This study seeks the biaxial strain in the (001) plane that brings the band gap of SiGeSn2O8 (Pmmm) to 0.91 eV, within 0.02 eV, by means of PBEsol calculations with Quantum ESPRESSO. The available runs are restricted to settings of -1, -0.5, 0, +0.5 and +1 %.

The search starts at 0 % and returns 1.08 eV. The first value is above the target, and a single point cannot show the trend. A run at +0.5 % therefore follows, giving 0.99 eV.

From a linear estimate through the last two points, the target is expected near +0.94 %. We therefore run at +1 %, the closest available setting, and obtain 0.91 eV. This falls within the tolerance, and the search is accordingly concluded.